Here the question is which of 14 crystals that contain iodine reaches a mean nearest-neighbour distance of 2.267 Å, within 0.030 Å. The candidates are calculated with PBE+D3(BJ) in Quantum ESPRESSO, one at a time.

Each candidate's mean atomic mass is known in advance. The values are as follows.

| candidate | mean atomic mass (u) |
|---|---|
| SbI3 (P-31m) | 125.62 |
| CdHgI2Br2 (P-4m2) | 121.10 |
| SrPbPI (Pmm2) | 113.17 |
| CdPb2I6 (P3m1) | 143.13 |
| BiI (C2/m) | 167.94 |
| Bi4S4ICl3 (Pm) | 99.78 |
| CdHgI4 (C2/m) | 136.77 |
| BiSbI3Cl3 (P3) | 102.22 |
| CdGeI2O2 (Pmm2) | 78.47 |
| Be4I5Br3 (P1) | 75.86 |
| InAuAsI (P3m1) | 128.40 |
| BeIBr (Ima2) | 71.94 |
| CuAuICl (Pmm2) | 105.72 |
| CdI2 (P6_3mc) | 122.07 |

In earlier results for crystals that contain iodine, the mean atomic mass and the mean nearest-neighbour distance have mostly risen together, so that a higher mean atomic mass usually means a larger mean nearest-neighbour distance. We follow this pattern when choosing the next candidate. The search starts with InAuAsI, which gives 2.724 Å. Too high. Bi4S4ICl3, with a lower mean atomic mass of 99.78 u, comes next. It yields 2.753 Å. With Bi4S4ICl3, the value moved away from the target rather than towards it. The mean atomic mass alone does not decide the outcome, so the search goes on. Since the value is too high, we try BeIBr, whose mean atomic mass is lower at 71.94 u. The result is 2.264 Å. This crystal therefore meets the target, and the search stops after three runs.